Tuning the electron affinity of WMoS4 (single layer) by biaxial strain in its plane

Using LDA in ABINIT, we looked for the biaxial strain in its plane at which the electron affinity of WMoS4 (single layer) comes to 4.38 eV, allowing a deviation of 0.02 eV. Each structure was first relaxed with PBE, and these calculations started from the result. The available runs are restricted to -2, -1, 0, +1 and +2 %, and intermediate settings were not computed.

We started at +1 %, which gives 4.53 eV. Since the value is too high and one run cannot tell which way to go, we checked +2 % as well and found 4.69 eV. A straight line through the last two runs reaches the target at about +0.1 %. The nearest available setting is 0 %, which gives 4.38 eV. That is close enough to the target, 4.38 eV, and the search stops here after three runs.